The share of Mg replaced by Zn at which Mg2SnO4 (Pbam) reaches the wanted volume per atom

Our aim was to tune the share of Mg replaced by Zn until the volume per atom of Mg2SnO4 (Pbam) came within 0.030 Å³ of 11.530 Å³. All runs were done in the unnamed plane-wave code with PBE. The calculations could be done at 0, 25, 50, 75 and 100 % only.

We started at 50 % and got 11.909 Å³.

Since this is too high and we do not yet know which way the value changes, we also ran 100 %, which gives 12.037 Å³.

The last step went the wrong way, so we tried 25 %, on the other side. It gives 11.587 Å³.

We moved in the right direction, just not far enough. Going on to 0 % gives 11.509 Å³.

This is close enough to 11.530 Å³, and we are done after four runs.